# Finding the strain along [0001] under uniaxial stress that gives Zn3CdS4 (P3m1) a chosen minimum direct gap

Sought: the strain along [0001] under uniaxial stress at which Zn3CdS4 (P3m1) has a minimum direct gap of 3.07 eV, within 0.01 eV. Calculations with PBEsol0 in the unnamed code. Before these calculations, all structures were relaxed with PBE. Calculations can be run at 0, +0.8, +1.6 and +2.4 % and at no other settings.

Run 1 at +2.4 %: 3.02 eV. The first run used the extreme setting, and its value was too low, so only settings on one side remain. Next is +0.8 %, giving 3.13 eV. The last two runs, joined by a straight line, put the target near +1.67 %. At +1.6 %, the closest setting available: 3.08 eV. The search is complete after three runs, as this result lies within tolerance.

Each run above, listed in sequence:

| strain (%) | minimum direct gap (eV) |
|---|---|
| 2.4 | 3.02 |
| 0.8 | 3.13 |
| 1.6 | 3.08 |